Among 13 crystals of space group I-4m2, one with a Young's modulus of 93 GPa (within 10 GPa) is sought. Candidates are calculated one after the other with MACE-MPA-0 in MACE.

From earlier calculations, mean nearest-neighbour distance is available for every candidate and is given in the table below.

| candidate | mean nearest-neighbour distance (Å) |
|---|---|
| Ti2Mo2CN | 2.0548 |
| LuNbSi2O8 | 1.7288 |
| TiTaO4 | 2.0076 |
| BaCoPdAs2 | 2.6516 |
| TaAl2Cu | 2.6699 |
| TaNbB2O8 | 1.5784 |
| GdScSi4 | 2.5237 |
| Li2NiAuO4 | 2.0703 |
| MnCoSb | 2.5397 |
| AlCu2Pt | 2.6329 |
| Al3AsP2 | 2.3967 |
| MnMoB2 | 2.0075 |
| Al3SbAs2 | 2.5160 |

Among crystals of space group I-4m2, Young's modulus mostly falls as mean nearest-neighbour distance rises according to earlier results. This trend was used to pick the next candidate.

The first candidate is TaNbB2O8, for which a Young's modulus of 342 GPa is obtained. As the result is above the target, Al3AsP2 was chosen next for its larger mean nearest-neighbour distance (2.3967 Å). This gives 110 GPa. Taking the last two results as a straight line, the target corresponds to a mean nearest-neighbour distance of roughly 2.4567 Å. Al3SbAs2 (2.5160 Å) is the nearest remaining candidate, and 77 GPa is obtained for it. No crystal meeting the criterion was identified in three runs. The required mean nearest-neighbour distance is estimated to lie between 2.3967 Å and 2.5160 Å, judging from the results obtained and the rule followed in the search. None of the candidates not yet computed has a value in that range. The best result was recorded for Al3SbAs2: 77 GPa.